For LaS (rock salt), the pressure that brings the Grüneisen parameter to 1.42 within 0.01 was sought through calculations with PBEsol in Quantum ESPRESSO. The settings available for the runs are limited to 0, 2, 4 and 6 GPa.

The calculation at 0 GPa, the first of the series, gave 1.59. Since the first run, at the outermost setting, gave too high a value, only one direction was left open. Accordingly, 2 GPa was examined next, and 1.52 was obtained. According to a straight line through the two latest results, the target lies at about 4.9 GPa. At 4 GPa, the nearest possible setting, 1.47 was obtained. By a linear estimate, the target is reached at about 6.0 GPa. The run at the nearest setting, 6 GPa, yielded 1.42. The value agrees with the target of 1.42 within the tolerance, and the search was therefore stopped after four runs.